My aim in this section is to find the pressure at which MoTeS (R3m) attains a lattice parameter c of 18.749 Å, to within 0.030 Å. The calculations were done with PBE+D3(BJ), using VASP 6.6.1. The available data are limited to the settings 0, 1, 2 and 4 GPa.

The first run, at 0 GPa, gives 18.940 Å. It is known that pressure usually shortens the lattice parameters. With the current value too high, this points me towards 2 GPa, where the result is 18.566 Å.

A straight line through the last two runs reaches the target at about 1.0 GPa. The nearest available setting is 1 GPa, and there I obtain 18.732 Å. That is close enough to 18.749 Å, and the search is complete.